**Screening crystals of space group R-3m that contain silver by density**

We have 10 crystals of space group R-3m that contain silver. We want one with a density of 7.99 g/cm³, give or take 0.10 g/cm³. Each candidate is calculated in turn with MACE-MPA-0 in MACE. The candidates and their known mean atomic mass:

| candidate | mean atomic mass (u) |
|---|---|
| CaAg4As2 | 89 |
| Lu4Ag2AuIr | 163 |
| CaAg4Sb2 | 102 |
| Li4AlCu2Ag | 36 |
| Y4InAgHg2 | 122 |
| CaAg4Bi2 | 127 |
| Cu3AgO2 | 55 |
| Ag2PSe | 81 |
| LuAgO2 | 79 |
| Al2Cu3Ag3 | 71 |

We know something from earlier results. In crystals of space group R-3m that contain silver, the density is mostly higher when the mean atomic mass is higher. The search uses this.

The first candidate is Lu4Ag2AuIr. Its density comes out as 12.71 g/cm³. Above the target, so we move to a lower mean atomic mass. Ag2PSe (81 u) yields 7.00 g/cm³. The linear estimate from the last two results is a mean atomic mass of about 95 u. Among the remaining candidates, CaAg4As2 is nearest, with 89 u. The result is 7.28 g/cm³. Drawing a straight line through the last two results gives about 109 u for the mean atomic mass. Of those left, CaAg4Sb2 (102 u) is nearest: 7.44 g/cm³. Below the target, so we move to a higher mean atomic mass. Y4InAgHg2 (122 u) yields 7.91 g/cm³. So Y4InAgHg2 is the answer: it gives 7.91 g/cm³. The search used five runs.